Among 8 crystals of space group P321, the aim was to find one with a minimum direct gap of 5.101 eV within 0.080 eV. The minimum direct gap was calculated for one candidate at a time with PBEsol in Quantum ESPRESSO. Earlier calculations had given the volume per atom of every candidate. These values are collected in the following table.

```
candidate       volume per atom (Å³)
CaH12I2O6                     11.742
Cs3Sb2Cl9                     32.592
Ba3VGa3Si2O14                 13.668
Ba3TaGa3Si2O14                14.102
SiGeO4                        16.757
Ba3NbGa3Si2O14                14.115
CaH12Cl2O6                     9.651
CaH12Br2O6                    10.437
```

The choice was guided by earlier results for crystals of space group P321, in which a larger volume per atom mostly went with a smaller minimum direct gap. The search began with Ba3NbGa3Si2O14, which gave 3.650 eV. Since the value fell short of the target, the next candidate had a smaller volume per atom. This was CaH12Cl2O6 (9.651 Å³), which gave 5.062 eV. This crystal was therefore the one sought, and the search ended.